Finding the pressure that gives Li2TaSbO6 (R3) a chosen lattice parameter a

Which pressure gives Li2TaSbO6 (R3) a lattice parameter a of 5.08 Å, to within 0.01 Å? PBE runs in VASP settle this. The accessible settings are limited to 0, 3, 6, 9 and 12 GPa.

A first run at 0 GPa yields 5.19 Å.

The result so far is too high. As pressure usually shortens the lattice parameters, the search moves to 3 GPa, which yields 5.15 Å.

A linear estimate from the last two runs gives about 8.3 GPa. The next run uses the nearest setting, 9 GPa, and gives 5.07 Å.

The result is close enough to 5.08 Å, and the search is complete after three runs.

Summary of all runs, in chronological order:

```json
[
  {"pressure (GPa)": 0, "a (Å)": 5.19},
  {"pressure (GPa)": 3, "a (Å)": 5.15},
  {"pressure (GPa)": 9, "a (Å)": 5.07}
]
```